### Finding the biaxial strain in the (100) plane that gives SrTi2PbO6 (Pmm2) the wanted density

We look for the biaxial strain in the (100) plane at which SrTi2PbO6 (Pmm2) has a density of 6.522 g/cm³, within 0.010 g/cm³, and run PBEsol calculations in VASP to find it. We pick the answer from 0, +0.8, +1.6 and +2.4 %, because those are the only settings we can run.

The first run, at 0 %, gives 6.663 g/cm³.

The current value is too high. Physics tells us that stretching a crystal usually lowers its density. On that basis we pick +0.8 % next and get 6.592 g/cm³.

Fitting a straight line to the last two runs puts the target near +1.59 %. We take +1.6 %, the closest setting, which yields 6.521 g/cm³.

This meets the target of 6.522 g/cm³ within the tolerance, which ends the search after three runs.